One at a time, candidates from 12 crystals of four elements are calculated with MACE-MPA-0 in MACE 0.3.16 until one shows a mean nearest-neighbour distance of 2.1522 Å, within 0.0200 Å.

The search can draw on the mean atomic mass of each candidate, already known and given in the table below.

| candidate | structure | mean atomic mass (u) |
|---|---|---|
| TiRuSb2O6 | C2/m | 48.85 |
| Sr2OsS2O2 | Imm2 | 65.94 |
| AlInC3N6 | R3c | 23.81 |
| AlGa3SbP3 | P3m1 | 56.35 |
| K2TaAsO6 | Fm-3m | 43.01 |
| MgZn3TeS3 | P3m1 | 55.53 |
| KLi2AuO2 | I4mm | 46.99 |
| Zr2HfTiO8 | I-4 | 44.73 |
| BaSrPtO4 | I4mm | 69.15 |
| BaHfAl2O6 | I-42m | 46.58 |
| NbMoCN | R3m | 53.72 |
| BaSrMn2O6 | P-6m2 | 43.08 |

The choice of candidates rests on earlier results for crystals of four elements: in these, a higher mean atomic mass usually comes with a larger mean nearest-neighbour distance.

The calculation for the first candidate, BaHfAl2O6, yields 2.0389 Å. To raise the value, a crystal with a higher mean atomic mass is needed. NbMoCN, with 53.72 u, gives 2.1649 Å. The result agrees with 2.1522 Å within the tolerance, which identifies this crystal as the one sought.